We screened 11 crystals that contain magnesium for a band gap of 1.120 eV, within 0.100 eV, by calculating one candidate at a time with PBEsol+D3(BJ) in Quantum ESPRESSO 7.5. The calculations were carried out on structures relaxed with PBE.

The mean atomic mass, already known for every candidate, is listed in the following table.

| candidate | mean atomic mass (u) |
|---|---|
| Mg3Zn3Se5S (Cm) | 58 |
| Mg4SiGe (P4/mmm) | 33 |
| MgAlInO4 (R3m) | 33 |
| Mg2SeS (P4/mmm) | 40 |
| MgZnO2 (Pmn2_1) | 30 |
| MgO (wurtzite) | 20 |
| MgIn3 (Cu3Au type) | 92 |
| MgZn2CdSe4 (P-42m) | 73 |
| Mg2GeSnO6 (R3) | 34 |
| MgSe (rock salt) | 52 |
| Mg3CdSe4 (P-43m) | 63 |

Candidates were chosen according to earlier findings for crystals that contain magnesium, in which a higher mean atomic mass mostly accompanied a smaller band gap.

The calculation for MgSe, the first candidate, yielded 1.722 eV. The result exceeded the target, so a candidate with a higher mean atomic mass was calculated next. For Mg3CdSe4, with 63 u, the result was 1.795 eV. The calculation for Mg3CdSe4 departed from the rule of thumb and moved the result away from the target, showing that more than the mean atomic mass mattered. We continued the search. As the result was too high, MgZn2CdSe4 followed, with a higher mean atomic mass of 73 u. It gave 1.103 eV. The search among crystals ended here, as this candidate matched the target within the tolerance.